Screening crystals that contain tantalum for a given effective electron mass

Among 13 crystals that contain tantalum, one with an effective electron mass of 0.81 mₑ, within 0.05 mₑ, is sought. Calculations use PBEsol in CP2K 2026.2, for one candidate at a time. The following table lists the band gap of the candidates. All values come from earlier calculations.

\begin{tabular}{lrr}
\hline
candidate & structure & band gap (eV) \\
\hline
LiTa2AgO6 & R3 & 2.12 \\
TaVSb2O10 & Amm2 & 0.90 \\
CaTaNO2 & P4/mmm & 0.46 \\
KTaSO2 & P4mm & 2.18 \\
Cs2TaNbO6 & Fm-3m & 1.47 \\
KLaTaBiO6 & P4mm & 1.61 \\
Ba3SrTaNbO9 & P3m1 & 3.04 \\
KNaTaNbO6 & F-43m & 1.76 \\
Li2TaNbSe6 & R3 & 0.44 \\
Sc2TaNbO8 & Cm & 3.27 \\
Li2TaNbO6 & C2 & 3.78 \\
YTaSiGeO8 & I-4m2 & 3.46 \\
K3TaNb2O9 & P4mm & 1.42 \\
\hline
\end{tabular}

In earlier results for crystals that contain tantalum, the band gap and the effective electron mass mostly rise together. A larger band gap thus points to a larger effective electron mass. This guides the choice.

1. For Cs2TaNbO6, the first candidate, the effective electron mass is 0.39 mₑ.
2. Too low. The next candidate should have a larger band gap. KTaSO2, at 2.18 eV, gives 0.50 mₑ.
3. Since the result is too low, Sc2TaNbO8 comes next. Its band gap of 3.27 eV is larger. The calculation gives 1.05 mₑ.
4. By a straight line through the last two results, the target needs a band gap of about 2.79 eV. We pick Ba3SrTaNbO9, whose band gap of 3.04 eV is closest. It gives 0.82 mₑ.

This is the crystal that was sought.